# Tuning LiHF2 (R-3m) to a set strain normal to the plane through the biaxial strain in the (0001) plane

Search for LiHF2 (R-3m): at what biaxial strain in the (0001) plane is the strain normal to the plane equal to 0.3 %, within 0.1 %? Each run is a PET-OMat-S calculation in UPET. Runs are available only at -2, -1, +1 and +2 %.

First run: +2 %, giving −0.5 %. Current value: too low. It is known that a crystal that is stretched in a plane usually gets thinner across it. That points to +1 %, which gives −0.3 %.

A straight line through the two latest runs meets the target at about −2.0 %. At −2 %, the nearest setting, the run gives 0.6 %. The last two runs, joined by a straight line, point to about −1.0 %. The closest available setting is −1 %, which gives 0.3 %. That is close enough to 0.3 %. Search done after four runs.